We want the share of O replaced by N that brings the lattice parameter a of ZnO (wurtzite) to 3.224 Å, allowing 0.001 Å either way. Calculations with PBEsol in the unnamed code settle this. The workflow supports runs at 0, 4.17, 6.25 and 12.5 % and at no other settings.

Our first run is at 0 % and gives 3.230 Å. A first run at the outermost setting gave a value that was too high. The only way to go from there is toward the other end, so we tried 6.25 % next and got 3.224 Å. This meets the target of 3.224 Å within the tolerance, so no further runs are needed.